This section looks for the biaxial strain in the (0001) plane at which ZrTa4C5 (R-3m) has a mean nearest-neighbour distance of 2.2444 Å. A deviation of 0.0020 Å is allowed. The calculations use PBE in VASP 6.6.1. Runs are possible only at the following settings: -3, -2, -1 and 0 %.

I started at 0 %. This gives 2.2488 Å.

So far the result is too high. Since stretching a crystal usually moves its atoms apart, the next setting should be −2 %. The run with −2 % gives 2.2290 Å.

The target is bracketed by the runs at −2 % and 0 %. A run in between, at −1 %, gives 2.2388 Å.

The target of 2.2444 Å cannot be met with the available settings. It lies between the results of the neighbours −1 % and 0 %. Both results are outside the tolerance. The nearest is 0 %, at 2.2488 Å. The target would be reached at about −0.4 % on a straight line between them.